### Share of K replaced by Na needed for K3TaNb2O9 (Amm2) to reach a target volume per atom

The task was to find the share of K replaced by Na at which the volume per atom of K3TaNb2O9 (Amm2) reached 12.46 Å³, within 0.02 Å³. This was determined with PBEsol calculations in VASP. Runs were restricted to 0, 33.3, 66.7 and 100 %.

A first calculation at 100 % returned 12.34 Å³. The initial setting was at one end of the range, and the result was too low. All remaining candidates lay on one side of it. The next run used 66.7 % and gave 12.47 Å³.

This was within the tolerance, and the search ended after two runs. Interpolated between the runs, exactly 12.46 Å³ would have been reached at about 69.3 %.